For Cd5HgTe6 (C2/m) I wanted the pressure at which the density reaches 7.77 g/cm³, within 0.04 g/cm³. I searched for it with PBE calculations in CP2K. The available settings are 0, 1, 2, 3 and 4 GPa. No runs are possible between or beyond these values.

The first run, at 2 GPa, gave 7.42 g/cm³. The value so far is too low. Since pressure raises the density, I moved to 4 GPa, which gave 7.75 g/cm³. This run meets the target. The answer is 4 GPa, with 7.75 g/cm³, found in two runs.